This search looks for the pressure that gives Co4RuSi10 (C2/m) a density of 5.415 g/cm³, within 0.010 g/cm³. Each run is a calculation with PBE in VASP 6.6.1. Runs were possible at a fixed set of values, namely 0, 2, 4 and 8 GPa.

We start at 0 GPa. The result is 5.182 g/cm³. A known effect guides the next step: pressure raises the density. The value so far is too low. So the search moves to 4 GPa. That run gives 5.300 g/cm³. Drawing a straight line through the last two results points to about 7.9 GPa. The closest setting we can use is 8 GPa. It gives 5.410 g/cm³. That counts as a match for 5.415 g/cm³. The search stops after three runs.